Rh (fcc): setting the volume per atom by varying the strain along [001] under uniaxial stress

For Rh (fcc), the strain along [001] under uniaxial stress is sought at which the volume per atom comes to 13.273 Å³ (within 0.007 Å³). Calculations with HISS in the unnamed plane-wave code were used for this. The available settings are limited to -3, -2, -1 and 0 %.

A first calculation was made at 0 %, giving 13.373 Å³.

The value so far is too high. Since stretching a crystal usually gives it more volume, the next run uses −1 %, which gives 13.319 Å³.

A linear estimate from the last two runs puts the target at about −1.9 %. The closest setting available, −2 %, was used and gives 13.272 Å³.

The result is close enough to the target of 13.273 Å³, and three runs were needed in total.